At what share of Sn replaced by Ge does HfSn3O8 (P2/m) reach a lattice parameter c of 9.403 Å, to within 0.040 Å? Calculations with MACE-MPA-0 in MACE can settle this. The choice is limited to 0, 33.3, 66.7 and 100 %, so any answer has to be one of those.

The first run, at 100 %, gives 9.163 Å. Too low on the first try, and that try was already at one end of the range. So the remaining candidates all lie on one side, and the next run uses 33.3 %, giving 9.518 Å.

The linear estimate through the last two runs is about 55 %. Running the nearest setting, 66.7 %, gives 9.327 Å. No setting hits the target. The neighbouring settings 33.3 % and 66.7 % give results on either side of 9.403 Å, but neither is within the tolerance. The closer one is 66.7 %, with 9.327 Å. A straight line between the two results reaches 9.403 Å at about 53 %.